Calculations with PBEsol in VASP 6.6.1 were used to find at which pressure the lattice parameter c of YNi (Pnma) came to 5.3209 Å, within 0.0100 Å. The runs were restricted to the following settings: 0, 2.5, 5 and 10 GPa.

The search began at 0 GPa, where the calculation gave 5.3916 Å. 2.5 GPa was tried next and gave 5.3141 Å. It had been chosen because the value was too high and because pressure usually shortens the lattice parameters.

The target of 5.3209 Å was thereby met within the tolerance, and the search ended after two runs. An interpolation between the runs gave about 2.28 GPa as the setting for exactly 5.3209 Å.